The aim is to identify one of 9 films with (100) faces with a minimum direct gap of 1.7 eV, accurate to 0.1 eV, and r2SCAN calculations in VASP are carried out candidate by candidate. The mean nearest-neighbour distance of each candidate is known from earlier calculations and is listed in the following table.

| candidate | crystal structure | film | mean nearest-neighbour distance (Å) |
|---|---|---|---|
| AlInP2(100) | Pmn2_1 | 6.0 Å | 2.38 |
| Al2AsP(100) | Pmn2_1 | 3.9 Å | 2.32 |
| CdHg4S5(100) | Imm2 | 8.3 Å | 2.49 |
| Zn5SeS4(100) | Imm2 | 3.8 Å | 2.26 |
| Mg5Te3Se2(100) | C2/m | 13.7 Å | 2.73 |
| GeO2(100) | Pbcn | 6.5 Å | 1.82 |
| YOF(100) | P4/nmm | 7.6 Å | 2.19 |
| Al2InSb3(100) | I-4m2 | 6.7 Å | 2.71 |
| Pb2SeS(100) | P4/nmm | 8.6 Å | 2.80 |

Earlier results for films with (100) faces point to a common trend: where the mean nearest-neighbour distance is larger, the minimum direct gap is mostly smaller. This relation guided the choice of candidates.

1. Beginning with Al2AsP(100), one obtains a minimum direct gap of 2.5 eV.
2. Too high a result leads next to CdHg4S5(100), whose mean nearest-neighbour distance of 2.49 Å is larger, and the calculation gives 1.2 eV.
3. The linear estimate points to a mean nearest-neighbour distance of about 2.42 Å, and among the crystals still available AlInP2(100), at 2.38 Å, lies closest. It gives 1.7 eV.

With a result of 1.7 eV, AlInP2(100) satisfies the target of 1.7 eV, and the search ends after three runs.